On the biaxial strain in the (001) plane required for a given strain normal to the plane of Na2S (antifluorite)

For Na2S (antifluorite), the biaxial strain in the (001) plane is sought at which the strain normal to the plane equals -1.2 % within a tolerance of 0.1 %. The calculations are done with LDA in SIESTA 5.4.2. Only the settings -2, -1, +1 and +2 % are available for the runs.

Starting at +1 %, the calculation gives -0.6 %. It is known that a crystal that is stretched in a plane usually gets thinner across it. As the value so far is too high, the next setting lies on the side this indicates, and the run at +2 % gives -1.2 %. The result agrees with the target of -1.2 % within the tolerance, so the search is complete after two runs.